**Selecting among crystals that contain lead by their formation energy**

The aim is to find, among 10 crystals that contain lead, a crystal whose formation energy is −0.6813 eV/atom to within 0.0200 eV/atom. Candidates were calculated one after another using r2SCAN in VASP.

The following table lists the mean nearest-neighbour distance of each candidate, taken from earlier calculations.

| candidate | mean nearest-neighbour distance (Å) |
|---|---|
| ZnPbSeS (P6_3mc) | 2.5222 |
| La2Zn6Si3Pb (P-6m2) | 2.6925 |
| BePbS2 (P3m1) | 2.3173 |
| Pb2SeS (Cm) | 2.8670 |
| CaZr2PbO6 (P4/mmm) | 2.2287 |
| Ca3Hf3Pb2C2 (P-4m2) | 2.5099 |
| ThPb (I4_1/amd) | 3.3117 |
| MgZn2PbTe4 (P-4m2) | 2.7479 |
| Cd5PbSe3S3 (Cm) | 2.5933 |
| Ta4V6SiPb (P-3m1) | 2.6061 |

Earlier results for crystals that contain lead show that those with a larger mean nearest-neighbour distance mostly have a higher formation energy. This tendency guides the choice of the next candidate.

The first candidate is Pb2SeS, whose formation energy comes out as −0.6207 eV/atom. The value lies above the target. MgZn2PbTe4, whose mean nearest-neighbour distance is smaller at 2.7479 Å, is therefore calculated next and gives −0.5655 eV/atom. Contrary to the rule of thumb, the result for MgZn2PbTe4 moved away from the target, so the mean nearest-neighbour distance is evidently not the only factor. The search continues. To lower the result, a candidate with a smaller mean nearest-neighbour distance is needed. La2Zn6Si3Pb, at 2.6925 Å, gives −0.1109 eV/atom. Against the rule of thumb, La2Zn6Si3Pb takes the result further from the target. This indicates that the mean nearest-neighbour distance does not account for everything, and the search is continued. The next candidate is Ca3Hf3Pb2C2, selected for its smaller mean nearest-neighbour distance of 2.5099 Å, since the previous value was too high. Its result is −0.3620 eV/atom. The last two results define a straight line. It reaches the target at a mean nearest-neighbour distance of about 2.2777 Å. Among those left, BePbS2 is closest, at 2.3173 Å, and gives −0.6774 eV/atom. This crystal meets the target within the tolerance and is the one sought.